Target ionisation energy: a search among films that contain sodium

Target: an ionisation energy of 8.128 eV, within 0.200 eV, among 13 films that contain sodium. Candidates are calculated sequentially with PBEsol in GPAW. All structures were first relaxed with r2SCAN and then used unchanged in the calculations. Earlier calculations give the following values of band gap for the candidates.

| candidate | crystal structure | film | band gap (eV) |
|---|---|---|---|
| NaSnP(11-20) | P6_3mc | 9.8 Å | 0.2 |
| Na2Se(110) | antifluorite | 4.8 Å | 2.2 |
| NaMoO3F(010) | P2_1/m | 7.4 Å | 3.0 |
| NaYS2(11-20) | R-3m | 5.9 Å | 1.6 |
| NaBiF6(001) | Fm-3m | 8.6 Å | 3.0 |
| Na3Sb(0001) | P6_3/mmc | 4.8 Å | 0.6 |
| Na3BiO4(010) | P2/c | 13.4 Å | 1.0 |
| NaTaN2(11-20) | R-3m | 9.3 Å | 1.5 |
| NaNO2(100) | Imm2 | 3.5 Å | 2.9 |
| NaI(001) | rock salt | 12.8 Å | 3.7 |
| NaInSe2(11-20) | R-3m | 4.0 Å | 2.2 |
| NaReO4(001) | I4_1/a | 8.7 Å | 3.5 |
| NaLuSeS(110) | I4_1md | 11.9 Å | 2.1 |

The search draws on a trend seen in earlier results for films that contain sodium, where a larger band gap mostly comes with a higher ionisation energy.

We begin with Na3BiO4(010), which gives 4.718 eV. The last result is short of the target, so the search moves to NaNO2(100), which has a larger band gap (2.9 eV). It returns 5.703 eV. Since the value is too low, NaReO4(001) is tried next because of its larger band gap of 3.5 eV. Its result is 8.080 eV. That matches the target within the tolerance, and the search stops.